**Tuning the density of TiTa7Al2C6 (P3m1) by biaxial strain in the (0001) plane**

This entry tracks a search for the biaxial strain in the (0001) plane that brings the density of TiTa7Al2C6 (P3m1) to 11.98 g/cm³, within 0.01 g/cm³, using r2SCAN calculations in VASP 6.6.1. Bear in mind that we can only look at -1.5, -1, -0.5 and 0 %, since those are the settings for which runs can be done here.

The search begins at -0.5 %, which gives 11.83 g/cm³. The value so far is too low. Since stretching a crystal usually lowers its density, the next setting to try is -1.5 %, which gives 11.98 g/cm³. That meets the target within the tolerance, which ends the search after two runs.